### Which of the films that contain tin has the wanted surface energy

Using r2SCAN in VASP, candidates from 12 films that contain tin are calculated one after the other until one has a surface energy within 0.1 J/m² of 0.9 J/m².

From earlier runs, the mean nearest-neighbour distance of each candidate is as follows.

<table>
<tr><th>candidate</th><th>crystal structure</th><th>film</th><th>mean nearest-neighbour distance (Å)</th></tr>
<tr><td>SnTe(001)</td><td>rock salt</td><td>15.7 Å</td><td>3.0426</td></tr>
<tr><td>SnSeS(110)</td><td>Imma</td><td>5.3 Å</td><td>2.5210</td></tr>
<tr><td>NiAg2Sn(100)</td><td>P4/nmm</td><td>8.4 Å</td><td>2.6450</td></tr>
<tr><td>SnSiO4(100)</td><td>Pmn2_1</td><td>5.9 Å</td><td>1.7599</td></tr>
<tr><td>SnPb2Te2Se(11-20)</td><td>P-3m1</td><td>6.6 Å</td><td>3.0394</td></tr>
<tr><td>ZnSn2O3(100)</td><td>C2/m</td><td>4.4 Å</td><td>2.0145</td></tr>
<tr><td>SnO2(101)</td><td>rutile</td><td>8.0 Å</td><td>2.0298</td></tr>
<tr><td>ZnSnO3(0001)</td><td>R-3</td><td>9.4 Å</td><td>1.9775</td></tr>
<tr><td>YAuSn(110)</td><td>half-Heusler</td><td>4.7 Å</td><td>2.7932</td></tr>
<tr><td>Rb2SnBr6(111)</td><td>Fm-3m</td><td>12.3 Å</td><td>2.8564</td></tr>
<tr><td>GeSnN2(010)</td><td>Ima2</td><td>3.8 Å</td><td>1.8618</td></tr>
<tr><td>InAgSn(11-20)</td><td>P3m1</td><td>3.5 Å</td><td>2.7330</td></tr>
</table>

Guiding the choice: in earlier results for films that contain tin, those with a larger mean nearest-neighbour distance mostly had a lower surface energy.

1. SnPb2Te2Se(11-20) is calculated first and gives 0.5 J/m².
2. The result lies below the target, so the search moves to a smaller mean nearest-neighbour distance. NiAg2Sn(100), at 2.6450 Å, gives 1.0 J/m².

That matches the target within tolerance, and the search ends with this crystal.